### Finding the strain along [0001] under uniaxial stress at which SiGe3 (P3m1) reaches a target maximum zone-centre phonon frequency without LO shift

At which strain along [0001] under uniaxial stress does the maximum zone-centre phonon frequency without LO shift of SiGe3 (P3m1) reach 435 cm⁻¹, within 1 cm⁻¹? This section answers the question with Tersoff calculations in LAMMPS. Calculations are available only at -1.5, -1, -0.5 and 0 %.

The initial run is made at 0 % and gives 427 cm⁻¹.

A value that is too low at the extreme setting of the range leaves only one direction open. The search continued with -0.5 % and obtained 431 cm⁻¹.

From a linear estimate through the last two points, the target lies at about -1.00 %. The next run therefore uses -1 % and gives 434 cm⁻¹.

This meets the target 435 cm⁻¹ within the tolerance, and no further run is needed.